Calculations with PBEsol, performed in GPAW, were used to establish at which biaxial strain in the (010) plane the minimum direct gap of Ba3B2As4 (P2_12_12_1) came to 1.24 eV within a tolerance of 0.01 eV. No settings other than -2, -1, 0, +1 and +2 % could be used for the runs.

The first run, at 0 %, gave 1.37 eV. Being too high, the result called for a second run, since one run alone did not indicate the direction. At +1 %, the value was 1.41 eV. Reversing the direction, the next run was made at -2 %, where the value was 1.24 eV. The value was within the tolerance, so the search concluded after three runs.